## A search among crystals that contain tin for a chosen density

The task here is to find, among 13 crystals that contain tin, a crystal whose density is 5.2 g/cm³ within 0.3 g/cm³. Each candidate is calculated in turn with PET-OMAD-S in UPET.

The table below gives the mean atomic mass of each candidate, which is known beforehand.

| candidate | structure | mean atomic mass (u) |
|---|---|---|
| GeSnTeS | R3m | 87.8 |
| SnSF2 | P4/mmm | 47.2 |
| YNb6Sn6 | P6/mmm | 104.5 |
| Na2AgSn | F-43m | 68.1 |
| SiGeSn2 | P-4m2 | 84.5 |
| Ag2PdSn | Pmmn | 110.2 |
| Si3Ge2Sn | P3m1 | 58.0 |
| Cu3Au3Sn5Bi | P3m1 | 132.0 |
| Si3Sn7 | Imm2 | 91.5 |
| AuSn8Sb | C222 | 126.8 |
| Hf2SnO6 | Immm | 63.5 |
| CaLi2HfSn4 | P4/mmm | 88.4 |
| CaSc2Sn2 | P4mm | 73.5 |

Earlier results for crystals that contain tin show that those with a higher mean atomic mass mostly have a higher density. We use this to guide the choice among the candidates.

The search opens with AuSn8Sb, which gives 7.9 g/cm³. This is too high, so the next candidate should have a lower mean atomic mass. We take YNb6Sn6, with a mean atomic mass of 104.5 u, and obtain 8.3 g/cm³. With YNb6Sn6 the value moves away from the target, which shows that the mean atomic mass is not the only factor. We carry on with the search. Since the value is too high, we choose CaSc2Sn2, which has a lower mean atomic mass of 73.5 u. The calculation yields 3.6 g/cm³. Drawing a straight line through the last two results, we expect the target near a mean atomic mass of 84.1 u. The closest remaining candidate is SiGeSn2 (84.5 u), which yields 5.1 g/cm³. The result agrees with the target within the tolerance, so the search ends with this crystal.